**Ca2ZnN2 (I4/mmm): finding the pressure that gives a chosen c-axis lattice thermal conductivity at 300 K**

Which pressure brings the c-axis lattice thermal conductivity at 300 K of Ca2ZnN2 (I4/mmm) to 28 W/(m K), within 1 W/(m K)? Calculations with PBEsol, carried out in Quantum ESPRESSO 7.5, settle this. Only the settings 0, 4, 8 and 16 GPa can be computed.

The first run, at 4 GPa, gives 19 W/(m K). The result lies below the target. A single run cannot reveal the trend, so the next run is at 0 GPa. The value there is 14 W/(m K). A straight line through the last two runs reaches the target at about 11.2 GPa. The nearest available setting is 8 GPa, and it gives 23 W/(m K). A linear estimate from the last two runs puts the target near 12.4 GPa. We run at 16 GPa, the closest available setting, and obtain 28 W/(m K). This value is close enough to the target of 28 W/(m K). No further run is needed.